### Selecting among films that contain sodium by ionisation energy

Using HSE06@PBE in GPAW 26.7.0, we calculate the ionisation energy of 13 films that contain sodium one by one until a value of 7.29 eV, within 0.10 eV, is found. All structures used here were relaxed beforehand with r2SCAN. Values of band gap for all candidates, known from earlier calculations, are collected in the table below.

| candidate | crystal structure | film | band gap (eV) |
|---|---|---|---|
| RbNaF2(110) | P4/mmm | 13.2 Å | 6.5 |
| NaCNO(11-20) | R3m | 6.9 Å | 5.9 |
| BaNa2S2(11-20) | P-3m1 | 13.6 Å | 3.4 |
| NaBiF4(11-20) | R-3m | 4.0 Å | 6.0 |
| NaBiS2(11-20) | R-3m | 8.1 Å | 2.5 |
| Na2PtH6(110) | Fm-3m | 7.7 Å | 4.7 |
| Na4SeS(101) | P4/mmm | 15.3 Å | 3.1 |
| Na3PN2O6(010) | Imm2 | 5.2 Å | 4.4 |
| NaMgSb(101) | P4/nmm | 11.8 Å | 1.1 |
| NaCl(001) | rock salt | 11.2 Å | 6.4 |
| NaH(001) | rock salt | 9.6 Å | 4.0 |
| KNaTe(001) | Pnma | 13.9 Å | 2.5 |
| Na5LiC6(010) | Imm2 | 18.2 Å | 4.5 |

Earlier results for films that contain sodium link a larger band gap to a higher ionisation energy in most cases, and the candidates are chosen accordingly.

As the first candidate, NaMgSb(101) has an ionisation energy of 5.00 eV. Since the result falls short of the target, the next candidate has a larger band gap. This is NaH(001) (4.0 eV), which gives 4.91 eV. The result for NaH(001) moved away from the target, against the rule of thumb, so the band gap is not the only factor. The search continues. To raise the result, we select RbNaF2(110), with a larger band gap of 6.5 eV. Its value is 7.26 eV. The search is thus complete after three runs, with this crystal as the result.